The question for GeO2 (rutile) is at which biaxial strain in the (110) plane its band gap reaches 4.34 eV, within 0.03 eV. We answer it with HSE06 calculations in the unnamed plane-wave code. These calculations start from structures relaxed with r2SCAN, not with the method used for the properties themselves. The calculations can only be run at the following settings: -2.25, -1.5, -0.75 and 0 %.

The first run, at 0 %, gives 3.74 eV. Since the first run, made at the end of the range, gave a value that was too low, every setting that could raise it lies on the same side. We take -0.75 % next and find 3.95 eV. A linear estimate based on the last two runs places the target at roughly -2.14 %. At -2.25 %, the closest setting we can use, the result is 4.36 eV. This result is close enough to the target of 4.34 eV, and the search stops after three runs.